The aim is to find the biaxial strain in the (001) plane at which the minimum direct gap of BaCaTi2O6 (Imm2) reaches 2.362 eV, within 0.010 eV. Calculations with PBEsol in VASP answer this. Only the settings -2, -1, 0, +1 and +2 % are accessible in the calculations.

A first calculation is made at 0 %. It yields 2.274 eV.
The result lies below the target. To find the direction, a second run follows at +1 %, giving 2.238 eV.
The last two runs suggest, by a linear estimate, a setting of about −2.4 %. The closest available one is −2 %. It gives 2.366 eV.
With this result, the target of 2.362 eV is met within the tolerance. The search is complete.